The aim was a mean nearest-neighbour distance of 1.833 Å for GeO2 (rutile), within 0.006 Å, by adjusting the share of Ge replaced by Si. All runs were PET-OMAD-S calculations in UPET 0.3.1. Bear in mind that the only settings available for runs are 0, 25, 50, 75 and 100 %.

I started at 100 %, which gave 1.766 Å. The first run used a setting at one end of the range, and its result was too low. That leaves only the settings on one side, so I tried 75 % next, which gave 1.779 Å. The last step helped but fell short, so the next run went further, to 50 %. The result was 1.789 Å. Since the value moved towards the target without reaching it, I carried on in the same direction to 25 %, which gave 1.831 Å. That falls within the tolerance, so no further runs were needed.